Finding a suitable electron affinity among films with (11-20) faces that contain selenium

Among 14 films with (11-20) faces that contain selenium, we search for one whose electron affinity equals 4.211 eV to within 0.070 eV. Each candidate is calculated in turn with PBE in VASP.

Earlier calculations provide the band gap for all of the candidates, summarised in the table that follows.

| candidate | crystal structure | film | band gap (eV) |
|---|---|---|---|
| Cd3Hg2SeS4(11-20) | R3m | 4.2 Å | 1.660 |
| MnCdSe2(11-20) | R3m | 8.6 Å | 0.511 |
| BeSe(11-20) | wurtzite | 14.6 Å | 3.099 |
| BeCdTeSe(11-20) | P3m1 | 10.4 Å | 1.654 |
| Zn3CdSe2S2(11-20) | P3m1 | 8.0 Å | 1.918 |
| ZnHgTeSe(11-20) | R3m | 4.4 Å | 1.722 |
| MgZnSe2(11-20) | R3m | 12.4 Å | 2.041 |
| Mg4CdSe5(11-20) | R3m | 8.5 Å | 2.266 |
| KGdSeO(11-20) | R3m | 5.8 Å | 1.575 |
| Cd2TeSe(11-20) | R3m | 9.1 Å | 1.307 |
| Ge2SnTe2Se(11-20) | P3m1 | 4.2 Å | 0.829 |
| RbLuSe2(11-20) | R-3m | 8.3 Å | 2.145 |
| NaBiTeSe(11-20) | R3m | 8.7 Å | 1.387 |
| Sn5Se3S2(11-20) | R-3m | 6.3 Å | 0.417 |

The choice of candidates is guided by earlier results for films with (11-20) faces that contain selenium, in which a larger band gap usually came with a smaller electron affinity.

1. The first candidate is Mg4CdSe5(11-20), and its electron affinity comes out as 3.793 eV.
2. Since the value is too low, we move to a crystal with a smaller band gap, namely ZnHgTeSe(11-20) at 1.722 eV. Its result is 3.755 eV.
3. Contrary to the expected tendency, ZnHgTeSe(11-20) lies further from the target. The band gap alone does not decide the outcome, and we continue. As the value is too low, the next candidate should have a smaller band gap. For Cd2TeSe(11-20), with 1.307 eV, the calculation gives 4.194 eV.

This crystal is therefore the one being looked for, and the search stops.